**Volume per atom of SiSn (wurtzite) as a function of biaxial strain in the (0001) plane**

The biaxial strain in the (0001) plane at which the volume per atom of SiSn (wurtzite) reaches 27.28 Å³, within 0.06 Å³, is sought by calculations with PET-OMAD-S in UPET. No settings other than 0, +1, +2 and +3 % can be used for runs.

The first run, at 0 %, gives 26.88 Å³. The value obtained so far is too low. Since stretching a crystal usually gives it more volume, +2 % was run next, and 27.66 Å³ was obtained. A straight line through the last two runs reaches the target at about +1.0 %. The nearest available setting, +1 %, gives 27.26 Å³. This lies within the tolerance of the target, and the search is stopped here.